This memo sets out a search among 12 crystals that contain ruthenium for a mean nearest-neighbour distance of 2.549 Å within 0.020 Å, calculating one candidate at a time with PBE in VASP. Each candidate's mean atomic mass is known in advance, as shown here.

| candidate | structure | mean atomic mass (u) |
|---|---|---|
| RuMo5N6 | P-3m1 | 55.41 |
| Co2RhRu | Cm | 80.46 |
| Ag2AuRu | Pmm2 | 128.44 |
| Zr3Ni2RuSi3 | P3m1 | 64.04 |
| CoNi2RuSi8 | R-3m | 41.84 |
| TaRu3 | Cu3Au type | 121.04 |
| NaLaRu2O6 | Fm-3m | 46.00 |
| EuPdRuAs2 | P4/nmm | 101.86 |
| LaYRu4As4 | C2/m | 93.18 |
| Ru2MoSi6 | Immm | 51.84 |
| Ru11Mo | Pmm2 | 100.64 |
| FeCo3Ni3Ru | P-4m2 | 63.72 |

Past results for crystals that contain ruthenium suggest that a higher mean atomic mass mostly means a larger mean nearest-neighbour distance, and this is used to guide the search.

The first calculation, for FeCo3Ni3Ru, yields 2.505 Å.

The value falls short of the target. We therefore moved to Co2RhRu, whose mean atomic mass is higher at 80.46 u, and obtained 2.545 Å.

That identifies the crystal sought. The search is complete after two runs.